### Locating a chosen density among crystals that contain sulfur

Which of 13 crystals that contain sulfur reaches a density of 3.774 g/cm³, within 0.200 g/cm³? We answer by computing candidates in turn with PBEsol in SIESTA. Each candidate is listed with its known mean atomic mass.

| candidate | structure | mean atomic mass (u) |
|---|---|---|
| KS | rock salt | 35.58 |
| Pb4TeS3 | Pm-3m | 131.57 |
| Zn2CdS3 | P3m1 | 56.56 |
| Na6CS | Pmmm | 22.75 |
| AuSbS2 | R3m | 95.71 |
| Ti2MoSnS8 | C2/m | 47.24 |
| TaCuS3 | Pnma | 68.14 |
| Zr2SN2 | P6_3/mmc | 48.50 |
| MgCd2SeS2 | P3m1 | 65.37 |
| Pb7Se5S2 | R-3m | 136.38 |
| AlPS4 | I-4 | 31.03 |
| AlAgTeS | R3m | 73.63 |
| TaSF2 | P4/mmm | 62.75 |

Among crystals that contain sulfur, those with a higher mean atomic mass mostly have a higher density, according to earlier results. The search uses this trend.

We compute Na6CS first and obtain 1.427 g/cm³.

The value lies below the target, so we move to a higher mean atomic mass. TaSF2 has 62.75 u and gives 5.472 g/cm³.

We draw a straight line through the last two results. It places the target near a mean atomic mass of 45.96 u. The nearest remaining candidate, Ti2MoSnS8 at 47.24 u, gives 3.901 g/cm³.

The search is complete after three runs, as this crystal meets the target within the tolerance.